The task: find the biaxial strain in the (001) plane at which Mg2ZnCdSeS3 (Cm) has a volume per atom of 22.032 Å³, to within 0.030 Å³. Each run is a PBEsol+D3(BJ) calculation in VASP 6.6.1. The choice is limited to -2.4, -1.2, 0, +1.2 and +2.4 %, the only settings at which runs can be made.

At 0 %, the first result is 22.345 Å³.

The value is too high. Since stretching a crystal usually gives it more volume, the next setting to try is −2.4 %, which gives 22.019 Å³.

This meets the target within the tolerance, and the search ends.